In this exercise we look for the biaxial strain in the (001) plane at which Si5GeN8 (I-4) has a strain normal to the plane of −2.2 %, within 0.3 %. The calculations are done with PBE in VASP. Only the settings -3, -1.5, +1.5 and +3 % are open to calculation, so the search proceeds over this list alone.

At +1.5 %, the starting point, the result is −1.6 %. So far the value is too high. Since a crystal that is stretched in a plane usually gets thinner across it, the next setting should lie on the side that corrects this, and we therefore try +3 %, which gives −3.0 %. No available setting meets the tolerance. The target of −2.2 % lies between the results for the neighbouring settings +1.5 % and +3 %, but both miss it by too much. Of the two, +1.5 % comes closest, giving −1.6 %, and a straight-line interpolation between them places the target at about +2.1 %.